Finding the biaxial strain in the (110) plane that gives CdGeP2 (I-42d) a target density

I look for the biaxial strain in the (110) plane at which the density of CdGeP2 (I-42d) comes to 4.46 g/cm³, within 0.01 g/cm³, using HSE06 in VASP. I could only run the calculations at 0, +0.8, +1.6 and +2.4 %.

Starting at 0 %, I get 4.56 g/cm³. The last result was too high. Since stretching a crystal usually lowers its density, the target lies toward +1.6 %, and that run gave 4.46 g/cm³. This result is within the tolerance, which ends the search after two runs.